Finding the biaxial strain in the (110) plane that gives HfW (CsCl type) a desired volume per atom

Here the question is at which biaxial strain in the (110) plane the volume per atom of HfW (CsCl type) comes to 17.94 Å³ (within 0.02 Å³). Calculations with PBEsol in CP2K 2026.2 provide the answer. Runs are available at 0, +0.8, +1.6 and +2.4 % and at no other settings.

Our first calculation was done at +1.6 %. It yields 18.21 Å³. The value so far is too high. Since stretching a crystal usually gives it more volume, the next run moved to +0.8 %, which gave 18.09 Å³. Following a straight line through the two most recent runs, we expect the target around -0.20 %. At 0 %, the nearest available setting, we obtain 17.94 Å³. The result falls within the tolerance, so this setting is the one we keep.